## The strain along [010] under uniaxial stress at which GaInAsP (I2_12_12_1) reaches a chosen volume per atom

The task was to determine the strain along [010] under uniaxial stress that brings the volume per atom of GaInAsP (I2_12_12_1) to 23.824 Å³ within 0.006 Å³. I used PBEsol in VASP for this. As it stands, we can compute results at -1.5, -1, -0.5 and 0 % and at no other settings.

A first run at 0 % gave a value of 23.942 Å³.

It is known that stretching a crystal usually gives it more volume. As the value was too high, the next run used -1 %, and the result was 23.863 Å³.

The last two runs, joined by a straight line, suggest about -1.49 %. At -1.5 %, the nearest setting available, the result was 23.824 Å³.

As this is within the tolerance, no further runs were needed. The search took three runs in total.